Here we search 8 crystals of space group Pmmm for a density of states near the Fermi level of 0.69 states/eV per atom within 0.02 states/eV per atom. We run r2SCAN calculations in VASP 6.6.1, one candidate after the other. The crystal structures were relaxed beforehand with a different method, PBE.

The mean atomic mass of all candidates is known beforehand and is given in the table.

| candidate | mean atomic mass (u) |
|---|---|
| BaSrHfNbO6 | 59 |
| TaCoIrRu | 133 |
| ScTaH2 | 57 |
| Hf2VWSi4 | 88 |
| CuPbSO | 80 |
| ScVH2 | 24 |
| CoNiW2 | 121 |
| ScNbH2 | 35 |

Among crystals of space group Pmmm, a higher mean atomic mass has mostly gone with a higher density of states near the Fermi level in earlier results. This tells us where to look first.

1. Our first calculation is for ScTaH2, with a result of 0.30 states/eV per atom.
2. Since we are below the target, we move to a higher mean atomic mass. The candidate is TaCoIrRu (133 u), and it gives 0.76 states/eV per atom.
3. A linear estimate from the last two results points to a mean atomic mass near 121 u. The closest remaining candidate is CoNiW2 (121 u), which gives 0.70 states/eV per atom.

That is within the tolerance, so this crystal is the one we wanted.